Target: a maximum gap near the Fermi level of 1.19 eV, within 0.04 eV. Candidates: 13 arsenic-doped crystals. Each is calculated in turn with r2SCAN, using the unnamed code. Each candidate's change in volume per atom, as found in earlier calculations, is given in the table.

```
candidate    crystal structure                      defect  change in volume (%)
ZnO                   wurtzite  As-doped, cell of 48 atoms                  1.61
BeO                   P4_2/mnm  As-doped, cell of 32 atoms                  7.99
SnS                       Pnma  As-doped, cell of 32 atoms                 -1.48
CN                        Pnnm  As-doped, cell of 32 atoms                  8.36
AgGaS2                   I-42d  As-doped, cell of 32 atoms                  0.82
Mg2Pb4Se3S3                 Cm  As-doped, cell of 24 atoms                 -0.01
CdCu2SiTe4               I-42m  As-doped, cell of 32 atoms                 -1.56
Ga2Ag2Te3S                  C2  As-doped, cell of 32 atoms                 -1.62
InP                   wurtzite  As-doped, cell of 36 atoms                  0.56
Ga5InN6                   P3m1  As-doped, cell of 36 atoms                  4.28
NaBiS2                    R-3m  As-doped, cell of 28 atoms                  0.72
CdGeP2                   I-42d  As-doped, cell of 32 atoms                  0.94
Cu2GeTeS2                 Imm2  As-doped, cell of 30 atoms                  0.79
```

In earlier results for arsenic-doped crystals, changes in volume per atom and maximum gaps near the Fermi level mostly rise together. A larger change in volume per atom thus suggests a larger maximum gap near the Fermi level.

The first candidate is As-doped CN. Its maximum gap near the Fermi level comes out as 1.32 eV.

Since the value is too high, the next candidate has a smaller change in volume per atom: As-doped BeO, with 7.99 %. Result: 3.46 eV.

Against the rule of thumb, the result for As-doped BeO lies further from the target. Change in volume per atom alone does not decide the outcome, and the search goes on. To lower the result, the next crystal has a smaller change in volume per atom: As-doped SnS, -1.48 %, giving 0.57 eV.

Linear estimate from the last two results: change in volume per atom about 0.55 %. The nearest remaining candidate, As-doped InP at 0.56 %, gives 1.04 eV.

By a straight line through the last two points, the target lies near a change in volume per atom of 1.21 %. As-doped CdGeP2, with 0.94 %, comes closest and gives 0.74 eV.

Here the rule of thumb fails: As-doped CdGeP2 moved the result away from the target. Change in volume per atom is not the whole story. The search goes on. To raise the result, the next crystal has a larger change in volume per atom: As-doped ZnO, 1.61 %, giving 1.21 eV.

The search is over: this is the crystal sought. Total: six runs.